Finding the pressure at which TaRuPb2O6 (P4/mmm) reaches a target density

The question is at which pressure the density of TaRuPb2O6 (P4/mmm) reaches 11.05 g/cm³, within 0.03 g/cm³. We answer it with PBEsol calculations in Quantum ESPRESSO. The settings we can actually compute are 0, 5, 10 and 15 GPa, and no others.

The first run, at 0 GPa, gives 10.34 g/cm³. So far the result is too low. The physics helps here: pressure raises the density. Following that, we run 10 GPa and obtain 10.82 g/cm³. A linear estimate through the last two runs points to about 14.8 GPa. We run the nearest setting, 15 GPa, and obtain 11.04 g/cm³. The result matches 11.05 g/cm³ within the tolerance, which ends the search after three runs.